At which biaxial strain in the (0001) plane does the maximum zone-centre phonon frequency without LO shift of ZnCdHgTe3 (P3m1) come to 267.55 cm⁻¹, within a tolerance of 0.60 cm⁻¹? Calculations with Stillinger-Weber, carried out in LAMMPS, are used to answer this. Runs were possible at -3.6, -2.4, -1.2 and 0 % only, and the discussion below is confined to these settings.

At 0 %, the initial calculation yields a value of 262.72 cm⁻¹. The value obtained at the extreme setting used first is too low. This leaves only the settings on one side to be examined, beginning with −1.2 %, for which the calculation gives 265.90 cm⁻¹. Since the direction was correct but the step too small, the search proceeds further, to −2.4 %, where the value is 268.82 cm⁻¹. A linear interpolation between the results for −2.4 % and −1.2 % suggests that the target of 267.55 cm⁻¹ would be reached at approximately −1.9 %. These two settings are neighbours, however, and neither yields a result within the tolerance, so the search ends without a match. The closer of them is −2.4 %, with 268.82 cm⁻¹.

The table that follows records each run in turn, from the first to the last.

```
strain (%)  max. phonon at Γ, no LO shift (cm⁻¹)
0                                         262.72
−1.2                                      265.90
−2.4                                      268.82
```